### Search among crystals of space group P4/mmm for a specified formation energy

The question addressed here is which of 10 crystals of space group P4/mmm reaches a formation energy of -2.1011 eV/atom, with a tolerance of 0.0900 eV/atom. It is answered by calculating the formation energy with PBE in VASP 6.6.1, candidate by candidate. For each candidate, the mean nearest-neighbour distance is available from earlier work and appears in the table below.

```
candidate    mean nearest-neighbour distance (Å)
Li2ClF                                      2.32
Zn2Ge2Te3Se                                 2.79
LiZr2AsO6                                   2.20
ScHfRu2                                     2.79
BaPd2P2                                     2.64
LiTiO2                                      1.99
AlTlNi2                                     2.67
In2TeS                                      3.13
Zn2TeSe                                     2.78
Ca2CdSnS4                                   2.85
```

Earlier results for crystals of space group P4/mmm show that those with a larger mean nearest-neighbour distance mostly have a higher formation energy. This trend guides the choice of the next candidate.

The initial calculation, for Zn2TeSe, returns -0.2486 eV/atom. Too high, so LiZr2AsO6 is tried next, with a smaller mean nearest-neighbour distance of 2.20 Å. Its result is -2.1031 eV/atom. The result is within the tolerance, and the search ends with this crystal.